Task: find which of 15 crystals that contain niobium has a bulk modulus of 264.04 GPa, within 6.00 GPa. The bulk modulus is calculated for one candidate at a time, with PET-OMAD-S in UPET. Earlier runs already give the mean nearest-neighbour distance for all candidates. See the table.

```
candidate      structure  mean nearest-neighbour distance (Å)
Nb4Si3C            Pm-3m                                2.477
NbVC2               C2/m                                2.106
Zr4HfTi2NbSi8         Pm                                2.543
TaNbC2              Imm2                                2.254
TaNbN2            Pmc2_1                                2.048
Nb4C3N2             C2/m                                2.134
Nb4CN3              R-3m                                2.172
NbReP2              Pmm2                                2.453
TaNbSe3               Pm                                2.564
HfNb2N3           P4/mmm                                2.168
TaNbRu6           P4/mmm                                2.721
TiNb3C4            Pm-3m                                2.208
TaNbAs2               Pm                                2.509
TaNbC2                C2                                2.211
NbW2CN2             P3m1                                2.164
```

Guide for the choice: among crystals that contain niobium, a larger mean nearest-neighbour distance has mostly come with a lower bulk modulus in earlier results. The first run is on NbVC2. It gives 282.42 GPa. Too high, so we look for a larger mean nearest-neighbour distance. NbW2CN2 has 2.164 Å. It gives 337.21 GPa. NbW2CN2 went the wrong way. So the mean nearest-neighbour distance is not all that counts. We go on. Since the value exceeds the target, the next candidate should have a larger mean nearest-neighbour distance. This is NbReP2, at 2.453 Å, which yields 212.74 GPa. A linear estimate puts the target at about 2.334 Å in mean nearest-neighbour distance. The nearest candidate left is TaNbC2 (Imm2), with 2.254 Å. Result: 263.77 GPa. The target was 264.04 GPa. This crystal meets it, so the search stops.